# Tuning the density of LaP (rock salt) through the biaxial strain in the (001) plane

In this example we search for a value of the biaxial strain in the (001) plane. At that value, the density of LaP (rock salt) should be 5.16 g/cm³, give or take 0.02 g/cm³. We use PBEsol in GPAW for every run. Only the following settings can be chosen for a run: -2.4, -1.2, 0, +1.2 and +2.4 %.

First we try 0 %. We obtain 5.27 g/cm³. The current value is too high. Here the physics helps, since stretching a crystal usually lowers its density. The next setting is therefore +1.2 %. It gives 5.16 g/cm³. This value lies within the tolerance. The search ends after two runs.